Calculations with SevenNet-l3i5 in SevenNet were run to find the biaxial strain in the (0001) plane that brings the volume per atom of Al4Ni3Cu (R-3m) to 12.264 Å³, within 0.030 Å³. Runs are restricted to -2, -1, 0, +1 and +2 %, and no intermediate settings can be computed.

A first run at +1 % results in 12.406 Å³.

So far the value is too high. Since stretching a crystal usually gives it more volume, the next setting lies on the side that corrects this, and 0 % gives 12.253 Å³.

After two runs, the setting 0 % gives 12.253 Å³, which meets the target.

Between the runs, interpolation gives about +0.07 % for exactly 12.264 Å³.